Finding the right biaxial strain in the (10-10) plane for the volume per atom of TaNbCN (P3m1)

We looked for the biaxial strain in the (10-10) plane that brings the volume per atom of TaNbCN (P3m1) to 13.210 Å³, with a tolerance of 0.010 Å³, using PBEsol in Quantum ESPRESSO. Our choice was restricted to the settings we could actually run, which were -3.6, -2.4, -1.2 and 0 %.

At -3.6 %, the result is 13.090 Å³. So far the value is too low. We know that stretching a crystal usually gives it more volume, so the next step was -1.2 %, which gave 13.211 Å³.

That lies within the tolerance of the target, so no more runs are needed. To hit 13.210 Å³ exactly, interpolation between the runs suggests a setting of about -1.22 %.